**Selecting from crystals that contain aluminium by elastic constant C33**

This search asks which of 8 crystals that contain aluminium reaches an elastic constant C33 of 364 GPa, within 8 GPa. The elastic constant C33 is computed for a single candidate at each step, with PET-MAD-S 1.6+D3(BJ) in UPET 0.3.1. Here is the formation energy of each candidate, as found in earlier calculations.

```
candidate,formation energy (eV/atom)
Al3GaIn2N6 (P31m),-0.9347
AlGa3In3As7 (R3m),-0.4022
Al8Te2Se3S3 (P3m1),-0.7617
AlGa4As5 (I-4),-0.4719
Al4SbAs3 (R3m),-0.4747
ScAl2F9 (P4/mmm),-3.9367
AlGa3TlSb5 (R3m),-0.1303
Al5SbAs3P (R3m),-0.5091
```

We let earlier results for crystals that contain aluminium guide the choice. In those, the ones with a higher formation energy mostly have a lower elastic constant C33.

1. Our first calculation is for AlGa4As5, and it gives an elastic constant C33 of 105 GPa.
2. The value falls short, so we look for a lower formation energy. Al3GaIn2N6 has -0.9347 eV/atom and gives 367 GPa.

This crystal is the one we were looking for, and the search stops here.